Among 12 crystals that contain oxygen, we look for an electronic permittivity of 2.911, to within 0.100, running r2SCAN in the unnamed code for one candidate after another.

The minimum direct gap of each candidate is known from earlier calculations, as listed below.

\begin{tabular}{lrr}
\hline
candidate & structure & minimum direct gap (eV) \\
\hline
Lu2O3 & R-3c & 4.603 \\
CsTaO3 & cubic perovskite & 2.268 \\
Al2O3 & C2/m & 5.856 \\
ZrGeO4 & I4\_1/a & 4.726 \\
YNbO4 & C2/c & 4.310 \\
Hf3GeO8 & P-43m & 4.927 \\
Sr2NbGaO6 & Fm-3m & 3.812 \\
PbTiO3 & cubic perovskite & 1.924 \\
Ca2PH3O6 & P-62m & 2.064 \\
Ba2ZnMoO6 & Fm-3m & 2.707 \\
La2Si2O7 & P2\_1/m & 5.482 \\
LiTaO3 & cubic perovskite & 3.654 \\
\hline
\end{tabular}

For crystals that contain oxygen, a larger minimum direct gap has mostly gone with a lower electronic permittivity in earlier results. The choice is guided by that.

1. A first calculation, for Lu2O3, returns 3.977.
2. With the value too high, Al2O3 is tried next for its larger minimum direct gap of 5.856 eV. Result: 2.973.

Target reached: Al2O3 gives 2.973, close enough to 2.911, after two runs in all.